## Search over share of Zn replaced by Mg for a given lattice parameter c of Zn3HgSe2S2 (Amm2)

Using SIESTA 5.4.2 with PBEsol, a series of runs is made to locate the share of Zn replaced by Mg at which the lattice parameter c of Zn3HgSe2S2 (Amm2) matches 11.411 Å to within 0.010 Å. Runs may be carried out at 0, 33.3, 66.7, 83.3 and 100 %, and at no other settings.

Run one is made at 83.3 % and gives 11.515 Å.

That is too high, but which way to go is not yet known from one run. A trial at 66.7 % gives 11.415 Å. That lies within tolerance of the target of 11.411 Å, and the search stops after two runs.